# Finding a wanted mean nearest-neighbour distance among crystals that contain iridium

I used SevenNet-0 in SevenNet to find which of 11 crystals that contain iridium reaches a mean nearest-neighbour distance of 2.48 Å. The tolerance was 0.02 Å, and each run covered one candidate. The mean atomic mass is already known for each candidate. Here it is:

| candidate | mean atomic mass (u) |
|---|---|
| HfTaIr6 (Fm-3m) | 189.1 |
| IrRu3 (Imm2) | 123.9 |
| IrMo (P-3m1) | 144.1 |
| NbIr (Pmma) | 142.6 |
| CoIr2 (CdI2 type) | 147.8 |
| CaMnIrP2 (I-4m2) | 69.8 |
| Ba2Sr2RhIrO8 (Amm2) | 62.4 |
| Ti3Ir3Si2Ge (P-6) | 94.3 |
| NiIr3Si2Ge2 (Fmm2) | 104.6 |
| CoNi2IrSi4 (Pm) | 60.1 |
| Sr4IrSbO8 (C2/m) | 56.6 |

Earlier results for crystals that contain iridium show that those with a higher mean atomic mass mostly have a larger mean nearest-neighbour distance. I used that to choose among the candidates. CoNi2IrSi4 came first. Its mean nearest-neighbour distance is 2.33 Å. The result is below the target. I moved to a crystal with a higher mean atomic mass, Ti3Ir3Si2Ge with 94.3 u. It comes out at 2.52 Å. The result is above the target. I moved to a crystal with a lower mean atomic mass, CaMnIrP2 with 69.8 u. It comes out at 2.49 Å. That matches the target of 2.48 Å. The search ends with this crystal, after three runs.